Target: a minimum direct gap of 2.60 eV within 0.10 eV, among 12 crystals that contain tin. Each candidate is calculated in turn with r2SCAN in GPAW 26.7.0. The candidates with their known mean atomic mass:

```
candidate	mean atomic mass (u)
SnPbB2O6 (R-3)	44.35
SnSiO4 (Fmmm)	35.13
SiGe2SnO8 (P-1)	35.00
SnPb5Se6 (P2/m)	135.71
SnSiO4 (Pmmm)	35.13
Hf3SnO8 (P2/m)	65.18
SnPbSeS (Amm2)	109.24
HfSiGe2Sn4O16 (Fmmm)	45.11
Si3Ge4Sn (Amm2)	61.69
CdSnTeSe (Ima2)	109.42
SnS (Pnma)	75.38
Ge2SnC3 (P3m1)	50.00
```

The search is guided by earlier results for crystals that contain tin: where the mean atomic mass is higher, the minimum direct gap is mostly smaller.

1. Starting with Si3Ge4Sn: minimum direct gap 0.36 eV.
2. Below the target, so a lower mean atomic mass is tried next. SiGe2SnO8, at 35.00 u, gives 2.67 eV.

This crystal is the one looked for, and the search ends here.